Question: which strain along [001] under uniaxial stress gives Co2Ni (Cm) a volume per atom of 10.655 Å³, to within 0.007 Å³? Runs with VASP at the r2SCAN level settle it. We can run at 0, +1, +2 and +3 % and at no other setting.

The run at 0 % comes first and gives 10.600 Å³. Because stretching a crystal usually gives it more volume, a result that is too low points to +2 %. That run gives 10.697 Å³.

From a straight line through the last two runs, the estimate is +1.1 %. The run at +1 %, nearest to it, gives 10.651 Å³. That is within tolerance, so no further run is needed. The search took three runs.